# Looking through films that contain aluminium for the right ionisation energy

In this example we search 12 films that contain aluminium for one with an ionisation energy of 4.65 eV, within 0.07 eV. Each candidate's ionisation energy is calculated in turn with r2SCAN in VASP 6.6.1. The table below lists the band gap of each candidate, taken from earlier calculations.

| candidate | crystal structure | film | band gap (eV) |
|---|---|---|---|
| Al2GaAsP2(010) | Imm2 | 9.8 Å | 1.2 |
| Sc3AlN4(11-20) | R-3m | 6.2 Å | 1.5 |
| Al2InN3(110) | Cmc2_1 | 14.7 Å | 2.1 |
| Al3GaInP5(11-20) | R3m | 7.8 Å | 1.7 |
| Al2GaB3N6(10-10) | P31m | 4.3 Å | 2.4 |
| Al3InN4(010) | Cm | 8.0 Å | 2.0 |
| Al2SbP(11-20) | R3m | 4.1 Å | 2.2 |
| Sc2AlIn3N6(010) | C2/m | 9.6 Å | 0.6 |
| Al4SbAs3(010) | Cm | 8.2 Å | 1.4 |
| AlGaInAs3(010) | Imm2 | 8.2 Å | 1.3 |
| AlGa4Sb5(100) | Imm2 | 8.7 Å | 0.9 |
| Sc3Al2N5(100) | C2/m | 13.2 Å | 1.2 |

A helpful pattern from earlier results on films that contain aluminium is that a larger band gap usually comes with a higher ionisation energy. We follow it when choosing. The first candidate is Al3InN4(010). Its ionisation energy comes out as 5.54 eV. The result is above the target, so the next candidate should have a smaller band gap. We choose AlGaInAs3(010), with 1.3 eV, and get 5.26 eV. Too high. Following the rule of thumb, we move to a smaller band gap and try AlGa4Sb5(100) (0.9 eV), which gives 4.81 eV. The last two results define a straight line that reaches the target at a band gap of about 0.8 eV. Sc2AlIn3N6(010), with 0.6 eV, is the closest of the remaining crystals, and it gives 4.04 eV. It is worth pausing to see why we stop here. The guiding rule, together with what we have calculated, tells us that band gap ought to lie between 0.6 eV and 0.9 eV. When we check the remaining candidates, none of them does. The best result we obtained was for AlGa4Sb5(100), at 4.81 eV, after four runs in all.